Out of 11 crystals of four elements, one is sought whose shear modulus equals 125 GPa within 5 GPa. The shear modulus is computed candidate by candidate with PET-MAD-S 1.6 in UPET 0.3.1.

The starting point is the volume per atom of each candidate, taken from earlier calculations. The table lists them.

```
candidate    structure  volume per atom (Å³)
Si4Ge3Sn2Pb         Pm                  25.8
YSc3Al2N6           Cm                  11.4
Rb2AgSbI6       P4/mmm                  43.5
VWSi3Ge             Cm                  13.3
GaIn4Sb3N2        Imm2                  24.2
LuYCl2F4        I4/mmm                  24.1
Na8Li3InPb4      P-6m2                  28.6
NaCu2SbS4        I-42m                  21.6
SiGeSeS3            P1                  24.3
HfMoCN             R3m                  11.1
AlGa2SbAs2          Cm                  24.8
```

Among crystals of four elements, a larger volume per atom mostly goes with a smaller value of the shear modulus, according to earlier results. The search uses this relation.

The search starts with Si4Ge3Sn2Pb, which gives 32 GPa. The result is below the target. Moving to a smaller volume per atom leads to HfMoCN, whose volume per atom is 11.1 Å³. The calculation gives 122 GPa. It meets the target of 125 GPa within the tolerance. The search ends after two runs.